# Finding the pressure that gives HfPbSO2 (P4/mmm) a chosen lattice parameter c

The question is which pressure brings the lattice parameter c of HfPbSO2 (P4/mmm) to 5.072 Å, within 0.010 Å. Runs with PBE in VASP 6.6.1 are used to find it. Only the settings 0, 2.5, 5, 7.5 and 10 GPa are accessible in the calculations.

The search begins at 0 GPa, which gives 5.181 Å.

It is known that pressure usually shortens the lattice parameters. With the current value too high, this fixes the side on which the next setting lies. The run at 5 GPa gave 5.070 Å. This result lies within the tolerance, so the search ends here.